This entry searches for the strain along [0001] under uniaxial stress at which GeS (R3m) has a transverse strain of 0.194 %, within 0.040 %. All runs use PBEsol in VASP 6.6.1. Runs are available only at -2, -1, +1 and +2 %.

The search starts at +1 %. The result is −0.215 %.

The value is too low, and a crystal that is stretched in one direction usually shrinks across it. So −1 % comes next. It gives 0.221 %.

This meets the target of 0.194 %. No further runs.